### Which strain along [010] under uniaxial stress gives the target transverse strain for NiSi (Pnma)

The target was a transverse strain of −0.235 % for NiSi (Pnma), with a tolerance of 0.050 %, and the setting to find was the strain along [010] under uniaxial stress. All runs used AM05 in SIESTA. Runs were possible at -1, -0.5, +0.5 and +1 % and at no other settings.

My first run was at +1 %. It gave −0.491 %.

Since a crystal that is stretched in one direction usually shrinks across it and the current value was too low, the next run went to +0.5 %. That run gave −0.241 %.

The result was within the tolerance, which ended the search after two runs.